The lattice parameter a of Mo (bcc) is to be brought to 3.74 Å (tolerance 0.03 Å) by varying the share of Mo replaced by In. Each run uses PET-MAD-S 1.6 in UPET 0.3.1. The calculations can be done at 0, 25, 50, 75 and 100 % and at no other settings.

Initial setting 50 %. Result: 3.30 Å. With the value too low and only one run so far, the next run is at 75 %. It gives 3.47 Å. Still short of the target. Next run further on, at 100 %: 3.75 Å. The target was 3.74 Å, and this result is within tolerance. Done.